**Finding the share of Ti replaced by Ta that gives TiSi2 (Fddd) the wanted lattice parameter b**

At which share of Ti replaced by Ta does the lattice parameter b of TiSi2 (Fddd) reach 8.200 Å, within 0.008 Å? We answered this with calculations using PBEsol in the unnamed plane-wave code. The available runs are restricted to 0, 25, 50, 75 and 100 %, and intermediate settings were not computed.

The search began at 50 %, where the value is 8.241 Å.
This is too high, and since one run does not show which way to go, we made a second run at 0 %, which gives 8.181 Å.
By a linear estimate from the last two results the target lies near 16 %, so the next run was at 25 %, the closest available, giving 8.201 Å.
The target, 8.200 Å, is thus reached within the tolerance after three runs, and the search ends.